Which share of N replaced by P gives YN (rock salt) a longitudinal speed of sound of 6.4 km/s, to a tolerance of 0.1 km/s? Runs with PBE in Quantum ESPRESSO 7.5 settle the question. Only the settings 0, 25, 50, 75 and 100 % may be used for the runs.

At 50 %, the starting point, the result is 6.6 km/s.

With the value too high and only one run available, the direction is unknown, and a second run at 25 % returns 6.9 km/s.

Linear estimation from the last two runs suggests 67 %. Taking the nearest available setting, 75 %, one obtains 6.3 km/s.

The result meets the target within the tolerance, and the search stops here, after three runs.